This search addresses the isotropic strain at which AgInTe2 (chalcopyrite) attains an energy above the undeformed crystal of 45 meV/atom (tolerance 2 meV/atom), using the unnamed code at the LDA level. Runs could be performed at -3, -2.25, -1.5 and −0.75 % only.

The first run, at −2.25 %, gives 25 meV/atom. The current value was too low. Given that the energy rises as the crystal is deformed further, a run at −3 % was carried out, and 45 meV/atom was found. The result falls within the tolerance, and the search was terminated at this point.